For InN (wurtzite), the question was which pressure would bring the lattice parameter a to 3.518 Å, within 0.002 Å. Runs with PBEsol in Quantum ESPRESSO were made to settle it. Calculations were limited to the settings 0, 1.5, 3 and 6 GPa.

The first run, at 3 GPa, gave 3.507 Å.

Given a value that was too low, and given that pressure usually shortens the lattice parameters, the search moved to 0 GPa. The calculation returned 3.531 Å.

Treating the last two results as lying on a straight line gave an estimate of about 1.6 GPa, so the next run was made at 1.5 GPa, yielding 3.519 Å.

This was within the tolerance of the target, and the search ended after three runs.